Goal: find among 10 crystals of space group Cm a crystal whose maximum zone-centre phonon frequency without LO shift is 913 cm⁻¹, within 30 cm⁻¹. Each candidate was calculated separately with PET-MAD-S 1.6 in UPET. The table below lists the mean nearest-neighbour distance of each candidate, taken from earlier calculations.

```
candidate,mean nearest-neighbour distance (Å)
GeSn3C6,1.7736
Al3In4BN8,1.8801
Ta2Nb3CN4,2.2110
Al2GaIn3Sb3As3,2.6111
Ga7AsP6,2.3641
Ta5NbN3,2.1509
ScSbTe2S,2.7122
SiSnC,2.0340
Al8GaInSb10,2.6776
Ge5Te4S,2.7159
```

Earlier results for crystals of space group Cm showed that those with a larger mean nearest-neighbour distance mostly have a lower maximum zone-centre phonon frequency without LO shift. This guided the choice of candidates.

We started with Ta2Nb3CN4, which gave 666 cm⁻¹. Too low. The next candidate, SiSnC, had a smaller mean nearest-neighbour distance of 2.0340 Å and came out at 903 cm⁻¹. This crystal met 913 cm⁻¹, which ended the search after two runs.